Calculations with rVV10 in the unnamed plane-wave code are used to find the strain along [1-100] under uniaxial stress at which the density of GaSe (P6_3/mmc) comes to 4.833 g/cm³, within 0.004 g/cm³. For this question the available settings are -1.5, -0.75, 0, +0.75 and +1.5 %. No other values can be computed.

The search starts at 0 %, with a result of 4.795 g/cm³. Here the value is too low, and stretching a crystal usually lowers its density. This points to −0.75 % as the next setting, which yields 4.815 g/cm³. The last two results, joined by a straight line, reach the target at about −1.42 %. A run at −1.5 %, the nearest setting, gives 4.835 g/cm³. This meets the target of 4.833 g/cm³ within the tolerance, and no further runs are needed.